**Searching among crystals of space group P6_3/mmc for a wanted band gap**

Using G0W0@PBE in VASP, we calculate the band gap of one candidate at a time, looking among 10 crystals of space group P6_3/mmc for one that gives 10.095 eV within 0.100 eV. The geometry of each crystal comes from an earlier relaxation with LDA, a separate method. Before starting, it helps to list what we already know: the mean atomic mass of every candidate.

| candidate | mean atomic mass (u) |
|---|---|
| InCuO2 | 52.59 |
| SrO | 51.81 |
| LiGaO2 | 27.17 |
| GaAgO2 | 52.40 |
| LiInO2 | 38.44 |
| CsLiO | 51.95 |
| NaF | 20.99 |
| CuScO2 | 35.12 |
| GaCuO2 | 41.32 |
| AlCuO2 | 30.63 |

When we look at earlier results for crystals of space group P6_3/mmc, a higher mean atomic mass tends to go with a smaller band gap. That gives us a sensible way to choose. To begin, we take LiGaO2, which gives 4.600 eV. Since the value falls short, we look for a lower mean atomic mass. NaF has 20.99 u, and its result is 10.116 eV. We are now close enough to the target of 10.095 eV, and this crystal is the one we wanted.